To find a crystal among 10 crystals that contain gold whose Fermi velocity equals 10.9 ×10⁵ m/s within 0.3 ×10⁵ m/s, we calculated the Fermi velocity candidate by candidate using rSCAN in VASP. The crystal structures used in these calculations had been relaxed beforehand with PBEsol.

The table below gives the known mean atomic mass for every candidate.

| candidate | structure | mean atomic mass (u) |
|---|---|---|
| In2Au | antifluorite | 142.2 |
| InAu | P4/mmm | 155.9 |
| VNiAu | Imm2 | 102.2 |
| Li2AuGe | F-43m | 70.9 |
| AuSn | NiAs type | 157.8 |
| CrAuTe2 | P-3m1 | 126.0 |
| Ag2AuSn | F-43m | 132.9 |
| AgAu | NiAs type | 152.4 |
| InAu | R-3m | 155.9 |
| InAu2Pd | P4/mmm | 153.8 |

The choice of candidates was guided by earlier results for crystals that contain gold, in which a higher mean atomic mass mostly goes together with a higher Fermi velocity.

The initial calculation, for InAu (R-3m), gives 13.5 ×10⁵ m/s.

This is above the target, so we turned to a crystal with a lower mean atomic mass, namely Ag2AuSn (132.9 u), which gives 11.0 ×10⁵ m/s.

With agreement within the tolerance, this crystal is the one sought, found after two runs.